# Looking through crystals that contain silver for the right minimum direct gap

The search ran over 13 crystals that contain silver, looking for a minimum direct gap of 0.67 eV within 0.10 eV. Candidates were calculated one after another with r2SCAN+D3(BJ)-ATM in the unnamed code.

Here is the mean nearest-neighbour distance for each candidate, as known from earlier calculations.

<table>
<tr><th>candidate</th><th>structure</th><th>mean nearest-neighbour distance (Å)</th></tr>
<tr><td>GaInAg2O4</td><td>C2/m</td><td>2.04</td></tr>
<tr><td>Ag2S3</td><td>Fdd2</td><td>2.24</td></tr>
<tr><td>LiAgO</td><td>I4/mmm</td><td>1.96</td></tr>
<tr><td>In2Ag2SeS3</td><td>C2</td><td>2.50</td></tr>
<tr><td>AgSbS</td><td>Pnma</td><td>2.46</td></tr>
<tr><td>LaAgSeO</td><td>P3m1</td><td>2.46</td></tr>
<tr><td>LaAgO2</td><td>P6_3/mmc</td><td>2.13</td></tr>
<tr><td>Ag3AsS4</td><td>Pmn2_1</td><td>2.31</td></tr>
<tr><td>LiAg3O2</td><td>R-3m</td><td>1.91</td></tr>
<tr><td>GaAgSe2</td><td>I-42d</td><td>2.47</td></tr>
<tr><td>YAgO2</td><td>R-3m</td><td>2.11</td></tr>
<tr><td>ZnAg2SnS4</td><td>I-4</td><td>2.39</td></tr>
<tr><td>ZnAg2SnS4</td><td>Pmn2_1</td><td>2.38</td></tr>
</table>

For crystals that contain silver, earlier results suggested that when the mean nearest-neighbour distance was larger, the minimum direct gap was mostly smaller. That steered the choice.

We picked YAgO2 to start with, and it came out at 3.52 eV.

The value was too high. Next came In2Ag2SeS3, a crystal with a larger mean nearest-neighbour distance (2.50 Å), and it gave 0.74 eV.

So this was the crystal we had been looking for.